# Tuning the basal-plane product of resistivity and mean free path of WC (WC type) by pressure

For WC (WC type), the pressure is sought at which the basal-plane product of resistivity and mean free path equals 23.20 ×10⁻¹⁶ Ω m² to within 0.04 ×10⁻¹⁶ Ω m². The runs are done with PBEsol in VASP 6.6.1. Runs are available only at 0, 4, 8 and 12 GPa.

Starting at 0 GPa gives a value of 23.46 ×10⁻¹⁶ Ω m². With the extreme setting, the first result was too high. The search therefore continued on the one remaining side with 4 GPa, which gave 23.19 ×10⁻¹⁶ Ω m². This lies within the tolerance of the target, so the search ends. Interpolating between the runs places exactly 23.20 ×10⁻¹⁶ Ω m² at about 3.85 GPa.